### The elastic constant C11 across crystals that contain nitrogen: finding a match to a target

The task is to find, among 9 crystals that contain nitrogen, a crystal whose elastic constant C11 is 246.12 GPa to within 10.00 GPa. Candidates are computed one by one with SevenNet-l3i5 in SevenNet. From earlier calculations, the candidates have these values of formation energy:

```
candidate	structure	formation energy (eV/atom)
NbCrN2	R-3m	-0.5224
HfTi4V2N7	R3m	-1.5511
GaN	zinc blende	-0.5065
Ni2NCl	P4_2	0.1547
TiNb5N6	P-3m1	-1.0516
Y2ScBN4	I4/mmm	-0.7218
TiVCN	P4/mmm	-1.0315
CeNO4	I4_1/amd	-1.3655
ScAlN2	P4/mmm	-1.4277
```

Among crystals that contain nitrogen, a higher formation energy has mostly gone together with a lower elastic constant C11 in earlier results, and we use this to choose. We start with TiVCN, whose elastic constant C11 comes out as 460.39 GPa. To bring the value down, we pick Ni2NCl, whose formation energy of 0.1547 eV/atom is higher. This yields 183.57 GPa. The value is below the target, so we turn to a crystal with a lower formation energy. For GaN, at -0.5065 eV/atom, the result is 241.15 GPa. This is the crystal we were looking for, and the search ends here.